The task is to find the strain along [110] under uniaxial stress at which Zr2SiGeO8 (I-4) has a uniaxial stress of -6.857 GPa. A deviation of 0.700 GPa is allowed. Each run is a calculation with PW91, done in SIESTA. A calculation is possible at -2.4, -1.2, +1.2 and +2.4 %, but at no other setting.

The first run is at -1.2 %. It gives -3.404 GPa.

The value so far is too high. We know that more stretching needs more tensile stress. So the next setting is -2.4 %, on the side this points to. It gives -6.795 GPa.

This meets the target of -6.857 GPa within the tolerance. The search took two runs.